The volume per atom of Lu (hcp) depends on the biaxial strain in the plane normal to [001]. We look for the biaxial strain in the plane normal to [001] that gives 26.94 Å³, within 0.08 Å³. For this we run PBEsol calculations in the unnamed code. The calculations can be done only at -3, -2.5, -2, -1.5, -1, -0.5, 0, +0.5, +1, +1.5, +2, +2.5 and +3 %.

The first run is at −0.5 %. It gives 27.34 Å³. So far the result is too high. Since stretching a crystal usually gives it more volume, we move to −2.5 %. The result is 26.53 Å³. By a straight line through the last two points, the target lies at about −1.49 %. We run at −1.5 %, the nearest setting. This gives 26.93 Å³. The result agrees with 26.94 Å³ within the tolerance. The search ends after three runs.